There are 16 films with (100) faces that contain oxygen to choose from. We want one whose ionisation energy is 7.053 eV, to within 0.200 eV. The ionisation energy is calculated for each candidate in turn, with GPAW at the PBE level. Earlier calculations cover the mean nearest-neighbour distance of each candidate. The values are collected in this table.

| candidate | crystal structure | film | mean nearest-neighbour distance (Å) |
|---|---|---|---|
| Si3S2O4(100) | – | 8 Å, S at the surface | 1.740 |
| SiO2(100) | Pna2_1 | 10.3 Å | 1.596 |
| Nb2O5(100) | C2/m | 6.5 Å | 1.854 |
| ZnSnO3(100) | C2/m | 12.6 Å | 1.980 |
| YZnAsO(100) | P4/nmm | 7.9 Å | 2.309 |
| VAlO4(100) | I-4m2 | 7.4 Å | 1.756 |
| NbSi2BiO8(100) | I-4m2 | 10.3 Å | 1.742 |
| CaSc2CO2(100) | I4/mmm | 3.9 Å | 2.100 |
| HfO2(100) | P4_2/nmc | 9.0 Å | 2.071 |
| Zr3Ti2O10(100) | – | 9 Å, Ti at the surface | 1.973 |
| NaAuO2(100) | C2/m | 11.9 Å | 2.147 |
| ZrTiO4(100) | I-4m2 | 5.9 Å | 1.906 |
| ZrHfO4(100) | Cmmm | 10.4 Å | 2.035 |
| SiGeO4(100) | Cmmm | 6.1 Å | 1.765 |
| GeSnO4(100) | I-4m2 | 7.8 Å | 1.911 |
| Na6PbO5(100) | I4mm | 11.7 Å | 2.223 |

The choice is guided by earlier results for films with (100) faces that contain oxygen. They show that a larger mean nearest-neighbour distance mostly comes with a lower ionisation energy.

We start with ZrTiO4(100). The result is 6.634 eV. Too low. We move to a smaller mean nearest-neighbour distance and try Nb2O5(100) (1.854 Å). The result is 5.831 eV. With Nb2O5(100), the value moved away from the target. This shows that the mean nearest-neighbour distance is only a rough guide. Since the value is too low, we look for a smaller mean nearest-neighbour distance. Si3S2O4(100) has 1.740 Å. It gives 6.618 eV. Since the value is too low, we look for a smaller mean nearest-neighbour distance. SiO2(100) has 1.596 Å. It gives 6.979 eV. The result is close enough to the target. So this crystal is the one we wanted.